We want the strain along [1-100] under uniaxial stress at which Co5Pd (P-3m1) has a volume per atom of 11.18 Å³, to within 0.01 Å³, and we find it with PBEsol calculations in the unnamed plane-wave code. Runs are possible at -2.4, -1.6, -0.8 and 0 %, and at no other settings.

A first calculation at 0 % yields 11.22 Å³. The value so far is too high. Since stretching a crystal usually gives it more volume, the next setting to try is -0.8 %, which gives 11.18 Å³. That is close enough, and the search ends.